# Finding a target elastic constant C11 among crystals that contain tin

We look for a crystal with an elastic constant C11 of 105.1 GPa, within 6.0 GPa. There are 11 crystals that contain tin to choose from. Each candidate is calculated on its own, with GFN1-xTB in tblite.

Earlier calculations provide one more number per candidate, the mean nearest-neighbour distance. See the table.

| candidate | structure | mean nearest-neighbour distance (Å) |
|---|---|---|
| Si5SnC6 | R3 | 1.931 |
| Si8GeSn | R3m | 2.429 |
| SiGe6Sn3 | R3m | 2.519 |
| Si7GeSn2 | R3m | 2.438 |
| Si5GeSn2 | P3m1 | 2.482 |
| Si7Sn | I-42m | 2.427 |
| GeSn4 | R-3m | 2.695 |
| Si3Sn | R3m | 2.437 |
| SiGe4Sn5 | R3m | 2.570 |
| Pt7Sn | Fm-3m | 2.866 |
| SiSn | P-3m1 | 2.542 |

Earlier results for crystals that contain tin show a pattern. Those with a larger mean nearest-neighbour distance mostly have a lower elastic constant C11. This guides our choice. For SiGe4Sn5, the first candidate, the elastic constant C11 is 85.8 GPa. This is too low. So we pick a crystal with a smaller mean nearest-neighbour distance: SiSn, with 2.542 Å. It gives 73.5 GPa. With SiSn, we are further from the target than before. The rule of thumb is not exact, and the mean nearest-neighbour distance is not the whole story. We continue. With the result too low, a smaller mean nearest-neighbour distance was called for, and Si7GeSn2 (2.438 Å) came next, giving 107.9 GPa. So this crystal is the one we wanted. We stop.